Which of 13 films that contain carbon has an ionisation energy of 4.1 eV, to within 0.1 eV? Candidates are calculated one after another with r2SCAN in VASP.

For each candidate, the band gap is available from earlier work and appears in the table below.

```
candidate         crystal structure    film  band gap (eV)
MgCd2C3N6(010)                 C2/m  10.3 Å            2.7
Si4SnC(100)                    Imm2   3.6 Å            1.2
Si3Ge2C(11-20)                 P3m1   3.6 Å            0.8
CO2(100)                   P4_12_12   4.0 Å            5.3
TiSiC2(11-20)                  P3m1   6.5 Å            1.0
KSrCO3F(11-20)                P-6m2   7.8 Å            4.2
NbSiC2(11-20)                   R3m   6.4 Å            0.1
CaC2(010)                      C2/c   8.2 Å            2.5
CdSiTeC(11-20)                  R3m   5.8 Å            0.9
Rb2CO3(10-11)              P6_3/mcm   6.1 Å            3.0
Si2GeSnC2(100)                I-4m2   3.5 Å            0.5
LiHC2O2(010)                    P-1   9.4 Å            3.4
Si2Ge2SnC(11-20)               P3m1   7.6 Å            0.2
```

Among films that contain carbon, earlier results indicate that a larger band gap mostly goes with a higher ionisation energy. The choice of candidates follows this trend.

1. The search begins with Si3Ge2C(11-20), for which the calculated ionisation energy is 5.1 eV.
2. Too high, so Si2Ge2SnC(11-20) is tried next, with a smaller band gap of 0.2 eV. Its result is 4.8 eV.
3. That is too high, so the next candidate has a smaller band gap: NbSiC2(11-20), at 0.1 eV. It gives 4.2 eV.

With this result inside the tolerance, the crystal sought has been found after three runs.